Calculations with PBEsol in VASP 6.6.1 are used to find the share of Ta replaced by Ti that brings the mean nearest-neighbour distance of TaC (rock salt) to 2.1615 Å, within 0.0040 Å. Calculations are available only at the following settings: 0, 25, 50, 75 and 100 %.

The search begins at 75 %, with a result of 2.1692 Å. A second run is needed to find the direction, since the value is too high. At 50 % it gives 2.1791 Å. By a linear estimate, the target lies at about 94 %. The next run uses the nearest available setting, 100 %, and gives 2.1474 Å. No available setting meets the target of 2.1615 Å. The results for the neighbouring settings 75 % and 100 % bracket it, but neither lies within the tolerance. The closest is 75 %, with 2.1692 Å. A straight line between the two results reaches the target at about 84 %.